### The elastic constant C13 of GaAlN2 (P-4m2) as a function of biaxial strain in the (001) plane: locating the target

For GaAlN2 (P-4m2), we are looking for the biaxial strain in the (001) plane that gives an elastic constant C13 of 148.41 GPa within 0.60 GPa. Each run is a PBEsol calculation in Quantum ESPRESSO. Runs are only possible at 0, +0.8, +1.6 and +2.4 %.

At +1.6 %, the starting point, the result is 146.54 GPa. Since the value is too low and one run can't show the direction, we checked +2.4 % as well, which gives 143.58 GPa.

From the last two points, a straight line hits the target at roughly +1.09 %. The closest setting on offer is +0.8 %, with a result of 149.57 GPa. This search finds no suitable setting. The results for +0.8 % and +1.6 %, which are neighbours, enclose 148.41 GPa without either falling inside the tolerance. +0.8 % gets closest, with 149.57 GPa, and a linear interpolation suggests about +1.11 % would be needed.